### Screening crystals that contain arsenic for a target band gap

The question is which of 10 crystals that contain arsenic reaches a band gap of 1.83 eV, within 0.04 eV. We answer it by calculating one candidate after the other with PBE0@PBE in GPAW. Before these calculations, the structures were relaxed with a different method, PBEsol. Each candidate's mean atomic mass is already available. The table below collects these values.

| candidate | structure | mean atomic mass (u) |
|---|---|---|
| Al3As2P | P3m1 | 43.6 |
| Na2Be2SbAs | P-6m2 | 43.4 |
| AlGa2InAs4 | I-42m | 72.6 |
| In2AsP | P-4m2 | 83.9 |
| K4HgAsP | R3m | 66.1 |
| Al2BAs3 | P3m1 | 48.3 |
| GaIn2BAs4 | I-4 | 76.2 |
| SrMg2As2 | P-3m1 | 57.2 |
| Al4Ga2Sb3As3 | Cm | 69.8 |
| Al6Sb5As | P31m | 70.5 |

We let earlier results for crystals that contain arsenic guide the choice. In those, a higher mean atomic mass mostly came with a smaller band gap. The first candidate is SrMg2As2, and its band gap comes out as 2.59 eV. Too high, then, and so the next candidate should have a higher mean atomic mass. We take In2AsP (83.9 u) and find 1.41 eV. The last two results, joined by a straight line, reach the target at a mean atomic mass of roughly 74.4 u. GaIn2BAs4, with 76.2 u, is the nearest candidate left, and its result is 1.69 eV. By a straight-line estimate, we want a mean atomic mass of about 72.3 u. The remaining candidate closest to this is AlGa2InAs4, at 72.6 u, and it gives 1.82 eV. This crystal meets the requirement, which completes the search.